# Matching a required minimum direct gap among crystals that contain silicon

Which of 12 crystals that contain silicon reaches a minimum direct gap of 3.18 eV, within 0.20 eV? Candidates are calculated one after another with PBE0 in VASP 6.6.1. All structures had been relaxed with PBEsol before these calculations.

The table gives the known mean atomic mass of every candidate.

| candidate | structure | mean atomic mass (u) |
|---|---|---|
| TiSi2O6 | C2 | 22.23 |
| HfSi3C4 | P-4m2 | 38.85 |
| TiSiN2O | Cm | 23.99 |
| CoSi | P2_13 | 43.51 |
| W2MoSi6 | C222 | 70.24 |
| Mg3ZnSi4As8 | P1 | 53.13 |
| CaTiSiO5 | C2/c | 24.50 |
| ZnCdSi2O6 | R3 | 33.00 |
| Si5Sn | I-4m2 | 43.19 |
| Zr2TiSiO8 | Cmm2 | 32.20 |
| SiC | zinc blende | 20.05 |
| SiC | P3m1 | 20.05 |

Earlier results for crystals that contain silicon show that those with a higher mean atomic mass mostly have a smaller minimum direct gap. This guides the choice of the next candidate. Starting with CoSi, the calculated minimum direct gap is 0.47 eV. To raise the value, SiC (zinc blende) (mean atomic mass 20.05 u, so lower) is tried: 6.47 eV. Estimating linearly, the target corresponds to a mean atomic mass of about 32.91 u. ZnCdSi2O6, at 33.00 u, is run next and gives 5.78 eV. Si5Sn follows, chosen for its higher mean atomic mass of 43.19 u. Result: 1.54 eV. The last two results, joined by a straight line, point to a mean atomic mass of about 39.25 u. Next is HfSi3C4 (38.85 u): 2.43 eV. The search rule, applied to the data collected, narrows the required mean atomic mass to between 33.00 u and 38.85 u. None of the candidates still untested lies inside these limits. HfSi3C4 came closest, with 2.43 eV. The search is therefore stopped without a crystal that meets the target of 3.18 eV.